For Al2SbP (P3m1), we searched for the thickness of a film with (11-20) faces at which the ionisation energy equals 4.49 eV to within 0.03 eV, using PBEsol as implemented in SIESTA. The crystal structures used here had been relaxed beforehand with r2SCAN. The setting can take only the values 6.1, 10.2, 14.3 and 18.4 Å, and no other values were available for the calculations.

A first run at 14.3 Å gives 4.59 eV. Because the value is too high and one run gives no direction, we made a second run at 10.2 Å. This yields 4.82 eV. The change was in the wrong direction, so we tried 18.4 Å, on the opposite side. This gives 4.48 eV. This is within the tolerance of the target, and the search ends here.